The question is which of 9 crystals that contain cobalt has a degree of spin polarisation near the Fermi level of 92.98 %, within 2.00 %. The degree of spin polarisation near the Fermi level is calculated for one candidate at a time with r2SCAN-L in VASP 6.6.1.

Each candidate's mean atomic mass, known beforehand, appears in the table below.

```
candidate  structure  mean atomic mass (u)
Co2ReGe      Heusler                  94.2
Co6NiPd         Pmm2                  64.8
MnCoRhGe       F-43m                  72.4
MnCoPtGe       F-43m                  95.4
MnCoIrGe       F-43m                  94.7
CrCo2Ge      Heusler                  60.6
Co6PdRu         Pmm2                  70.1
MnCo2Ge      Heusler                  61.4
MnCoAuGe       F-43m                  95.9
```

The choice draws on earlier results for crystals that contain cobalt: those with a higher mean atomic mass mostly show a lower degree of spin polarisation near the Fermi level.

For MnCoRhGe, the first candidate, the degree of spin polarisation near the Fermi level comes out as 86.81 %.

With the result too low, Co6NiPd is chosen for its lower mean atomic mass of 64.8 u. It yields 70.22 %.

Contrary to expectation, the value for Co6NiPd is further from the target, showing that the mean atomic mass is not the only factor. The search continues from here. Since the result is below the target, the next candidate has a lower mean atomic mass. The choice is CrCo2Ge (60.6 u), which gives 98.54 %.

Drawing a straight line through the two latest results gives a mean atomic mass of about 61.4 u. Among the remaining crystals, MnCo2Ge (61.4 u) is nearest, with a result of 94.25 %.

With this result, the crystal sought has been found.